For Ni2Pt2SiGe3 (Pm) I look for the biaxial strain in the (001) plane that brings the density to 10.43 g/cm³, give or take 0.02 g/cm³, using MACE-MPA-0 in MACE 0.3.16. The settings available to me are -2, -1, 0, +1 and +2 %, and no others.

The first setting I try is 0 %. Result: 10.50 g/cm³. The last result is too high, and stretching a crystal usually lowers its density. I therefore chose +1 % as the next setting. Result: 10.42 g/cm³. That is within the tolerance, so I stop here after two runs.